## Which of the single layers that contain sulfur has the wanted electron affinity

Here the question is which of 10 single layers that contain sulfur gives an electron affinity of 4.802 eV. A deviation of 0.040 eV is allowed. The electron affinity is calculated candidate by candidate, using r2SCAN in VASP. These calculations used fixed structures. They had been relaxed earlier with PBEsol. The band gap of every candidate is known from earlier calculations. Here they are.

| candidate | band gap (eV) |
|---|---|
| HfSn3Se6S2 | 0.592 |
| HfS3 | 1.421 |
| MnPS3 | 0.363 |
| BiSbS3 | 1.000 |
| HfMoSnS6 | 0.276 |
| HfSn3Se3S5 | 0.742 |
| HfSnS4 | 0.676 |
| Hf2Se3S | 0.876 |
| CrPS4 | 1.255 |
| As4Se5S | 0.942 |

Earlier results for single layers that contain sulfur show a trend. Those with a larger band gap mostly have a smaller electron affinity. This guides the choice. Start with Hf2Se3S. The calculation gives 5.030 eV. This lies above the target. A larger band gap should help. BiSbS3 is taken next, with a band gap of 1.000 eV. The result is 5.043 eV. Against the rule of thumb, BiSbS3 moved the result away from the target. The band gap is not the only factor. The search continues. The next candidate, CrPS4, has a larger band gap of 1.255 eV, chosen because the last result was too high. Its result is 4.821 eV. This is the crystal we were looking for.